### Search for the pressure at which Na2ScBiSb (P4/nmm) reaches a target volume per atom

For Na2ScBiSb (P4/nmm), the pressure is varied until the volume per atom is 28.48 Å³ within 0.10 Å³. All runs use PBEsol in GPAW 26.7.0. Calculations can be run at 0, 0.5, 1, 1.5 and 2 GPa only.

A first run at 0.5 GPa yields 29.64 Å³.

So far the result is too high, and because pressure lowers the volume per atom, the search moves to 1.5 GPa: 28.54 Å³. This is within the tolerance. The search is complete after two runs.